Among 11 crystals of two elements, we want one whose elastic constant C44 comes to 34.27 GPa, within 3.00 GPa. Calculations run one candidate at a time with MEAM in LAMMPS. Earlier calculations give the volume per atom of each candidate, listed below.

| candidate | volume per atom (Å³) |
|---|---|
| CoNi3 (R-3m) | 11.0 |
| Ni2Pd (P6_3/mmc) | 12.8 |
| Mn3Fe13 (P4/mmm) | 11.8 |
| Al3Fe4 (I4/mmm) | 12.5 |
| Co5Pd3 (P-6m2) | 12.6 |
| Al3Co (P-6m2) | 14.8 |
| Co2Ni (I4/mmm) | 11.0 |
| Mn3Fe5 (Im-3m) | 11.9 |
| Cu4Pt (R-3m) | 12.7 |
| Co2Cu (CdI2 type) | 11.4 |
| Co3Pd (P-3m1) | 12.2 |

Among crystals of two elements, a larger volume per atom has mostly gone with a lower elastic constant C44 in earlier results. We use that to guide the choice.

The first candidate is Cu4Pt, and its elastic constant C44 comes out as 43.09 GPa.

The value lies above the target, and Ni2Pd, whose volume per atom of 12.8 Å³ is larger, is tried next. The result is 34.96 GPa.

That fits the target of 34.27 GPa, so this crystal is the answer.